Finding the biaxial strain in the (001) plane at which LaS (rock salt) reaches a target Fermi velocity

Calculations with PBE+D3(BJ) in Quantum ESPRESSO are used to determine the biaxial strain in the (001) plane at which the Fermi velocity of LaS (rock salt) equals 6.975 ×10⁵ m/s, within a tolerance of 0.020 ×10⁵ m/s. Calculations can be carried out only at the following settings: 0, +1, +2 and +3 %.

We begin at +1 % and obtain 6.820 ×10⁵ m/s. This is too low. Since a single run does not show in which direction to proceed, a second run is made at +2 %. It gives 6.657 ×10⁵ m/s. According to a straight line through the last two points, the target lies at roughly 0.0 %. At 0 %, the nearest available setting, the value is 6.975 ×10⁵ m/s. Since this is within the tolerance, the search is complete.